## Locating the pressure at which MgZnSn2O6 (R3) reached the desired lattice parameter c

The search concerned MgZnSn2O6 (R3): at which pressure would its lattice parameter c be 14.327 Å, within 0.020 Å? It was carried out with SevenNet-0 in SevenNet. Only the settings 0, 2, 4, 6 and 8 GPa were open to calculation.

The search began at 6 GPa, where the value came out at 14.043 Å. So far the result had been too low. It is known that pressure usually shortens the lattice parameters. The search therefore moved to 2 GPa, and this gave 14.224 Å. By a linear estimate through the last two points, the target lay at about −0.3 GPa. At 0 GPa, the nearest setting that could be used, the result was 14.322 Å. This lay within the tolerance of the target, and the search ended there after three runs.